**Finding the pressure that gives Mg4Zn3O7 (R-3m) a chosen mean nearest-neighbour distance**

We look for the pressure that gives Mg4Zn3O7 (R-3m) a mean nearest-neighbour distance of 2.102 Å, within 0.001 Å, using PBEsol calculations in VASP. The available runs cover 0, 2, 4 and 8 GPa and nothing in between.

A first run at 0 GPa returns 2.110 Å. It is known that pressure usually brings the atoms closer together. With the current value too high, the search moves to 2 GPa and obtains 2.102 Å. This lies close enough to the target to end the search.